### Screening crystals of space group P-3m1 for a target bulk modulus

The aim was to identify, among 10 crystals of space group P-3m1, a crystal whose bulk modulus is 28 GPa to within 7 GPa, with each candidate calculated in turn by PET-OMat-S in UPET. For each candidate, the table below gives the mean nearest-neighbour distance obtained in earlier calculations.

| candidate | mean nearest-neighbour distance (Å) |
|---|---|
| Lu2YCd3 | 3.174 |
| Nb2GaAsS4 | 2.516 |
| GaNi9Ge2 | 2.517 |
| ZrNbN2 | 2.284 |
| Ta3Al2W3C4 | 2.269 |
| Ti4Ta2CrAlC4 | 2.249 |
| Nb2BiAsS4 | 2.549 |
| Ni7IrSi4 | 2.344 |
| Sc2InN3 | 2.274 |
| In2CuAuSn4 | 2.826 |

The choice among the candidates is guided by earlier results for crystals of space group P-3m1, in which a larger mean nearest-neighbour distance mostly came with a lower bulk modulus.

A first calculation for Nb2GaAsS4 gives 71 GPa. The value lies above the target, and the next candidate, Nb2BiAsS4, has a larger mean nearest-neighbour distance of 2.549 Å. It yields 91 GPa. This result for Nb2BiAsS4 goes against the rule of thumb, moving away from the target, and so the mean nearest-neighbour distance cannot be all that matters. With the result above the target, we turned to In2CuAuSn4, whose mean nearest-neighbour distance of 2.826 Å is larger, and found 32 GPa. This crystal is therefore the one that was looked for, and the search ends after three runs.